# Looking through crystals of the Cu3Au type for the right Drude plasma energy

Here the task was to find, among 16 crystals of the Cu3Au type, a crystal with a Drude plasma energy of 2.61 eV (tolerance 0.20 eV). We worked through them one by one with PBE calculations in Quantum ESPRESSO 7.5. Earlier calculations had already given us the Fermi velocity of all the candidates. They are listed here.

| candidate | mean Fermi velocity (×10⁵ m/s) |
|---|---|
| LaPd3 | 7.23 |
| Ag3Au | 10.48 |
| InPt3 | 3.82 |
| Pt3Pb | 2.92 |
| Zr3Al | 3.22 |
| Zr3Hf | 4.35 |
| Al3Ag | 12.93 |
| AgW3 | 6.19 |
| AgMo3 | 6.13 |
| Cu3Au | 8.55 |
| ZrIr3 | 4.99 |
| Pt3Sn | 2.98 |
| CuAu3 | 9.01 |
| W3Mo | 3.87 |
| Cu3Pt | 5.19 |
| TaIr3 | 5.96 |

The choice was guided by earlier results for crystals of the Cu3Au type, where those with a higher Fermi velocity mostly also had a higher Drude plasma energy.

We picked AgMo3 to start with, and it came out at 6.56 eV. The value was too high. Next came Pt3Pb, a crystal with a lower Fermi velocity (2.92 ×10⁵ m/s), and it gave 2.06 eV. Going by a straight line through the two latest results, we wanted a Fermi velocity near 3.31 ×10⁵ m/s. That pointed to Zr3Al, with 3.22 ×10⁵ m/s, which gave 3.65 eV. It was too high, so we went for a crystal with a lower Fermi velocity. That was Pt3Sn, at 2.98 ×10⁵ m/s, and it came out at 2.22 eV. Here is how this one ended. We were aiming for 2.61 eV, and by then the results and the search rule had narrowed the Fermi velocity to the range from 2.98 ×10⁵ m/s to 3.22 ×10⁵ m/s. None of the candidates still untried fell inside it, so the search stopped. The closest value came from Pt3Sn, with 2.22 eV.